The aim is to identify one of 16 films that contain strontium with a surface energy of 1.42 J/m², accurate to 0.04 J/m², and PBEsol calculations in VASP are carried out candidate by candidate. For each of the candidates, the mean nearest-neighbour distance has already been calculated in earlier work, and these values are collected in the table below.

```
candidate,crystal structure,film,mean nearest-neighbour distance (Å)
SrAg4Sb2(10-10),R-3m,6.8 Å,2.8130
Sr2PdO3(010),Immm,8.0 Å,2.1510
BaSrI2F2(010),P2_1/m,6.8 Å,2.6619
SrCu2O3(100),Cmmm,5.9 Å,1.9994
SrMgCuSb2(11-20),P3m1,4.4 Å,2.7053
Sr2InPO6(110),Fm-3m,8.2 Å,1.9284
SrMgSe2(110),P4/mmm,14.8 Å,2.8157
Sr2ZrHfO6(100),I4/m,5.7 Å,2.0801
Sr2HfSnO6(100),I4/m,8.5 Å,2.1026
SrAl2InSb(11-20),P3m1,6.8 Å,2.8812
SrHfO3(100),Pnma,5.8 Å,2.0679
SrSnO2(010),P2_1/m,8.9 Å,2.1375
SrCd(110),CsCl type,14.0 Å,3.3720
Sr2TiO4(001),I4/mmm,6.3 Å,2.1482
SrF2(010),Pnma,7.5 Å,2.3845
Sr2N(11-20),R-3m,5.7 Å,2.3749
```

Earlier results for films that contain strontium show that those with a larger mean nearest-neighbour distance mostly have a lower surface energy, and this trend guided the choice of candidates. The first calculation, for Sr2TiO4(001), returns 0.73 J/m². The value lies below the target, which points to a candidate whose mean nearest-neighbour distance is smaller. For Sr2InPO6(110), with 1.9284 Å, the result is 1.66 J/m². The linear estimate points to a mean nearest-neighbour distance of about 1.9851 Å, and among the crystals still available SrCu2O3(100), at 1.9994 Å, lies closest. It gives 0.96 J/m². Taken together, the results obtained so far and the rule that guided the search place the desired crystal at a mean nearest-neighbour distance between 1.9284 Å and 1.9994 Å, yet none of the untried candidates falls within that window. The closest value came from Sr2InPO6(110), at 1.66 J/m².